### Which of the crystals that contain boron has the wanted density

Among 14 crystals that contain boron, I looked for one with a density of 9.3 g/cm³ to within 0.3 g/cm³, running SevenNet-0 in SevenNet on one candidate after the other.

The following list gives the mean atomic mass of each candidate, known in advance.

| candidate | mean atomic mass (u) |
|---|---|
| YSc2B2N5 (Immm) | 27.05 |
| Ti2TaNbB8 (Pmmm) | 38.01 |
| YZrB4 (Immm) | 37.23 |
| AlB2 (P6/mmm) | 16.20 |
| Ta2BP (R-3m) | 100.92 |
| CrMoB2 (I4_1md) | 42.39 |
| MoB2 (P6/mmm) | 39.19 |
| Al4GaB3P8 (Cm) | 28.62 |
| TiNi2B (Heusler) | 44.02 |
| HfB2 (P6/mmm) | 66.70 |
| AlB4Sb4N (R3m) | 57.13 |
| Al2Ga3BN6 (Cm) | 29.83 |
| Hf2Co21B6 (Fm-3m) | 57.22 |
| VB (Cmcm) | 30.88 |

Among crystals that contain boron, a higher mean atomic mass has mostly gone with a higher density in earlier results, so the next candidate is chosen accordingly. For YSc2B2N5, the first candidate, the result is 4.2 g/cm³. To bring the value up, the next candidate has a higher mean atomic mass: HfB2 (66.70 u). The result is 11.1 g/cm³. A linear estimate from the last two points places the target near a mean atomic mass of 56.36 u. The nearest candidate left is AlB4Sb4N (57.13 u), which gives 5.6 g/cm³. The straight line through the two most recent results crosses the target at a mean atomic mass of about 63.57 u. Hf2Co21B6, at 57.22 u, is the closest candidate left and gives 9.4 g/cm³. With this result inside the tolerance, the search is complete after four runs.